### The volume per atom of Sn2Pb3Te3Se2 (I4mm) as a function of the pressure

Our aim is a volume per atom of 28.83 Å³ for Sn2Pb3Te3Se2 (I4mm), within 0.20 Å³, by choosing the pressure. We find the right setting through PBE calculations done with VASP. Calculations can be run only at the settings 0, 2, 4 and 6 GPa.

A first run at 4 GPa gives a value of 29.88 Å³. The result is too high. Physics helps with the next choice here: pressure lowers the volume per atom. Following this, we move to 6 GPa, which gives 28.93 Å³. This value is close enough to the target, so the search is finished.